In this protocol the pressure is varied until the lattice parameter c of TiSiC2 (P6_3mc), calculated with PBEsol in SIESTA, matches 10.22 Å within 0.02 Å. Within the present set of calculations, the setting can take only the values 0, 4, 8 and 12 GPa, and values in between are not accessible.

Starting at 0 GPa, we obtain 10.32 Å. As the current result is too high and pressure usually shortens the lattice parameters, the search continues on the side this indicates, with 4 GPa. That run gives 10.21 Å. This lies within the tolerance around the target of 10.22 Å, so the search ends here after two runs.